# Searching crystals that contain gallium for a crystal with a given formation energy

We calculate the formation energy of 12 crystals that contain gallium one by one with PBEsol in VASP until one reaches -2.14 eV/atom within 0.06 eV/atom.

We already know the mean atomic mass of all candidates, as the following table shows.

| candidate | structure | mean atomic mass (u) |
|---|---|---|
| Sc4GaN5 | R3m | 31.96 |
| Al2Ga2AsN3 | Cm | 38.79 |
| GaInN2 | P-4m2 | 53.14 |
| Ga5BP6 | Cm | 45.44 |
| Al2GaInSbAsP2 | Cm | 62.14 |
| GaSbO4 | C2/m | 42.58 |
| VGaO4 | P-42_1m | 30.78 |
| Ga4As3P | Pm | 66.83 |
| BaLi2Ga2 | I4/mmm | 58.13 |
| Ga4InN5 | Immm | 46.37 |
| AlGaIn2N4 | P-42m | 47.80 |
| AlGaCu10Hg4 | Cmmm | 95.91 |

For crystals that contain gallium, earlier results show that the formation energy mostly rises with the mean atomic mass, with a higher mean atomic mass giving a higher formation energy. This steers the search.

The first candidate is AlGaIn2N4, and its formation energy comes out at -0.49 eV/atom.

Too high. We therefore turn to VGaO4, whose mean atomic mass is lower at 30.78 u, and obtain -2.10 eV/atom.

VGaO4 meets the target with -2.10 eV/atom, after two runs.